## Selecting one of the crystals that contain indium by its minimum optical phonon frequency

Target: a minimum optical phonon frequency of 50.61 cm⁻¹, within 3.00 cm⁻¹. Candidates: 9 crystals that contain indium. Each is calculated with PET-MAD-S 1.6 in UPET 0.3.1, one at a time. The candidates and their known mean atomic mass are listed here.

\begin{tabular}{lrr}
\hline
candidate & structure & mean atomic mass (u) \\
\hline
Al5InAs3P3 & Cm & 47 \\
YAlInN3 & P3m1 & 45 \\
Ga2InSb3 & I-4m2 & 103 \\
NbInSi2O8 & I-4m2 & 33 \\
In2CuSbS2 & I-4m2 & 80 \\
AlIn3As3P & P3m1 & 78 \\
In2BAsN2 & Imm2 & 57 \\
AlInB2As4 & R3m & 58 \\
Al2In2Bi3P & Pmm2 & 118 \\
\hline
\end{tabular}

Among crystals that contain indium, earlier results link a higher mean atomic mass to a lower minimum optical phonon frequency in most cases. We use this to choose.

The first candidate is Al2In2Bi3P. Its minimum optical phonon frequency comes out at 33.55 cm⁻¹. The result falls short of the target. We move to Ga2InSb3, with a lower mean atomic mass of 103 u, and get 48.39 cm⁻¹. With 48.39 cm⁻¹, Ga2InSb3 meets the target of 50.61 cm⁻¹. This took two runs.